**Determination of the isotropic strain at which GeSe (P6_3mc) attains a specified minimum direct gap**

For GeSe (P6_3mc), the isotropic strain is to be found at which the minimum direct gap equals 0.93 eV within 0.01 eV. Runs are made with PBEsol in the unnamed code. Calculations are available only at the settings 0, +0.38, +2.18, +3.5, +3.72 and +5.03 %.

A first calculation is made at +3.5 %, with the result 1.45 eV. Too high a value is obtained, and with one run alone the direction cannot be judged. A second run at +5.03 % gives 1.64 eV. From a straight line through the two latest points, the target is expected at about -0.69 %. A run at 0 %, the nearest possible setting, gives 0.89 eV. A linear estimate from the last two results places the target near +0.27 %. The closest setting available is +0.38 %, which yields 0.96 eV. Although the target of 0.93 eV lies between the results for the adjacent settings 0 % and +0.38 %, both results are outside the tolerance, and the search is closed without a match. The closest value, 0.96 eV, is obtained at +0.38 %. Interpolating linearly between the two results gives about +0.22 % for the target.